Dependence of the volume per atom of Al3SbAsP (P3m1) on biaxial strain in the (0001) plane

The aim is to find the biaxial strain in the (0001) plane for which Al3SbAsP (P3m1) has a volume per atom of 23.0 Å³, to within 0.1 Å³. Calculations with r2SCAN, carried out in GPAW 26.7.0, serve this purpose. The set of permitted settings comprises -4.5, -3, -1.5 and 0 % and nothing beyond these.

The search begins at −4.5 %, where the result is 22.5 Å³. It is known that stretching a crystal usually gives it more volume. As the value at this stage is too low, the search proceeds to −3 %, which gives 23.1 Å³. The target is thereby reached within the tolerance, and the search closes after two runs. The exact target of 23.0 Å³ would, according to interpolation between the runs, be attained at about −3.25 %.